## Search among films that contain tin for a target ionisation energy

Among 16 films that contain tin, a crystal with an ionisation energy of 8.640 eV, within 0.200 eV, is sought. Each ionisation energy comes from an HSE06@PBE calculation in GPAW, done one candidate after another. Before these calculations, all structures were relaxed with PBEsol.

Each candidate's band gap, known from earlier calculations, is given in the following table.

```
candidate	crystal structure	film	band gap (eV)
BeSnP2(110)	I-42d	5.7 Å	0.597
Zr3Sn3Se2S10(110)	–	8 Å, Se at the surface	1.675
Ge3Sn2O10(001)	–	7 Å, Sn at the surface	1.855
Hf3Sn3Se2S10(110)	–	8 Å, Se at the surface	1.640
Sn2TeS(010)	Cm	4.3 Å	1.593
SiGe2Sn(110)	I-42d	8.2 Å, H-capped	1.701
Si4GeSn(010)	Imm2	6.0 Å, H-capped	1.758
Cs2SnF6(11-20)	P-3m1	12.6 Å	7.541
SnO2(0001)	P3_221	8.3 Å	3.381
GeSnTeS(11-20)	R3m	8.2 Å	1.097
MgSnS2(001)	–	10 Å, Sn at the surface	1.314
MgSnO3(0001)	R-3	18.8 Å	4.542
Si3GeSn2(100)	Imm2	6.2 Å, H-capped	1.675
Hf3Sn3Te2S10(110)	–	8 Å, Te at the surface	1.064
Sn2SeS(11-20)	R-3m	8.3 Å	1.211
HfSnS4(100)	P2_1	18.6 Å	1.353
```

For films that contain tin, earlier results indicate that the ionisation energy is mostly higher where the band gap is larger, which informs the choice of candidate. Starting with HfSnS4(100), the ionisation energy comes out as 6.997 eV. SnO2(0001) follows, as its band gap of 3.381 eV is larger and the last result was too low. The result is 8.755 eV. This matches the target of 8.640 eV within the tolerance, and after two runs the crystal sought has been found.